### Strain along [100] under uniaxial stress required for a target density of W2Si3Ge (Cmmm)

The strain along [100] under uniaxial stress is sought at which W2Si3Ge (Cmmm) has a density of 10.65 g/cm³ within 0.01 g/cm³. Each run is a PBEsol calculation in GPAW. Settings other than -3, -2, -1 and 0 % are not available.

At −1 %, the first result is 10.59 g/cm³. So far the value is too low, and stretching a crystal usually lowers its density. This points to −2 %, which gives 10.65 g/cm³. The target 10.65 g/cm³ is met within the tolerance, which ends the search after two runs.